**Search among crystals that contain antimony for a specified minimum direct gap**

This memo reports a search among 8 crystals that contain antimony for one with a minimum direct gap of 2.3 eV, to within 0.1 eV. Candidates are calculated one after another with PBE+rVV10L using VASP. All geometries come from an earlier relaxation with PBEsol.

Known values of mean atomic mass for all candidates are given in the following table.

```
candidate          mean atomic mass (u)
Sb4N3F3 (C2/m)                    58.61
InAlSb2 (F-43m)                   96.33
BaCdSbF (P4/nmm)                  97.62
SbO2 (C2/c)                       51.25
Al2SbP (P-4m2)                    51.67
AlGa2SbAs2 (Imm2)                 73.01
CoSbO4 (Imma)                     40.78
Li3SbO4 (I4/mmm)                  25.82
```

Among crystals that contain antimony, a higher mean atomic mass has mostly gone with a smaller minimum direct gap in earlier results, and the search uses this as a guide.

A first calculation for BaCdSbF returns 0.3 eV.

Too low. Moving to a lower mean atomic mass, the next candidate is CoSbO4 (40.78 u), which gives 1.1 eV.

With the result too low, the search moves to Li3SbO4, whose mean atomic mass is 25.82 u, a lower value. It yields 2.3 eV.

Since this crystal fits, the search stops after three runs.